### Which of the crystals that contain gallium has the wanted effective electron mass

We search 15 crystals that contain gallium for one with an effective electron mass of 0.276 mₑ, within 0.020 mₑ. Each candidate is calculated separately with PBEsol in CP2K. Geometries were taken from an earlier relaxation with r2SCAN. Here is the band gap of each candidate, taken from earlier calculations.

| candidate | band gap (eV) |
|---|---|
| SrGaBO4 (Pnma) | 3.6 |
| BaGaBO4 (Pnma) | 3.6 |
| AlGaIn3P5 (R3m) | 0.7 |
| GaPbBO4 (Pnma) | 3.1 |
| AlGa3As3P (Amm2) | 0.8 |
| AlGa2InO6 (R3) | 2.5 |
| Ga2O3 (P-3m1) | 2.2 |
| Ga2O3 (Pbcn) | 2.3 |
| LaYGa2O6 (I-42m) | 3.5 |
| Al5GaN6 (Amm2) | 2.8 |
| GaSnBO4 (Pnma) | 2.9 |
| ScAlGa2N4 (Pm) | 2.7 |
| AlGa4InP6 (P3m1) | 0.9 |
| GaCuW2O8 (C2/c) | 0.8 |
| LaGa2BiO6 (I-42m) | 2.3 |

We use a trend from earlier results for crystals that contain gallium: where the band gap is larger, the effective electron mass is mostly larger.

The search begins with GaPbBO4. The result is 0.704 mₑ. The value is above the target. We move to a smaller band gap and try Ga2O3 (P-3m1) (2.2 eV), which gives 0.262 mₑ. This crystal is the one we were looking for.